The task is to find the strain along [110] under uniaxial stress for which the mean nearest-neighbour distance of Ga2CuAgSe4 (I-4) equals 2.4737 Å, allowing 0.0006 Å. Runs are done with MACE-MPA-0 in MACE. Possible settings for the runs: -2.25, -1.5, -0.75 and 0 % only.

First run at 0 %: 2.4809 Å.

-0.75 % next, because the value is too high and stretching a crystal usually moves its atoms apart. Result: 2.4771 Å.

Drawing a straight line through the last two points puts the target near -1.42 %. The closest setting on offer is -1.5 %. Result: 2.4733 Å.

Inside the tolerance, so search finished. Total: three runs.

All runs described above are listed below in the order in which they were made.

| strain (%) | mean nearest-neighbour distance (Å) |
|---|---|
| 0 | 2.4809 |
| -0.75 | 2.4771 |
| -1.5 | 2.4733 |